At which pressure does the Drude plasma energy of Pd (fcc) hit 7.43 eV, within 0.01 eV? We find out by running r2SCAN calculations in the unnamed plane-wave code. For this study, runs are limited to 0, 2, 4, 6 and 8 GPa, with nothing in between.

We start at 0 GPa and get 7.28 eV. Too low at the very first setting, which was already at the edge of the range. So the search can only continue on one side, and 2 GPa is the next stop. It returns 7.36 eV. A straight line through the last two runs reaches the target at about 3.7 GPa. The nearest available setting is 4 GPa, which gives 7.44 eV. That is inside the tolerance, so the search stops here after three runs.